**Selection of a crystal by minimum direct gap from crystals of space group P3m1**

The aim was to find which of 9 crystals of space group P3m1 had a minimum direct gap of 1.6 eV, within 0.1 eV. The minimum direct gap was calculated with LDA in CP2K 2026.2, one candidate at a time. Structural relaxation had been carried out earlier with a different method, rev-vdW-DF2.

The candidates and their known values of mean atomic mass were as follows.

| candidate | mean atomic mass (u) |
|---|---|
| ScGe2SbS5 | 52.48 |
| ScGe2SbTe5 | 105.55 |
| GeBi3SbTe7 | 142.88 |
| ScBN2 | 20.95 |
| Mo2TeSeS2 | 77.10 |
| ScGe2SbSe5 | 78.54 |
| AlBCO | 16.45 |
| GeBi2Sb2Te7 | 135.61 |
| CdGeSb2Se5 | 91.49 |

Among crystals of space group P3m1, a higher mean atomic mass had mostly gone with a smaller minimum direct gap in earlier results, and the candidates were chosen accordingly. The first candidate was CdGeSb2Se5, with a minimum direct gap of 0.2 eV. This was too low, so a crystal with a lower mean atomic mass came next: AlBCO, with 16.45 u. It gave 1.7 eV. This crystal met the tolerance, and the search stopped after two runs.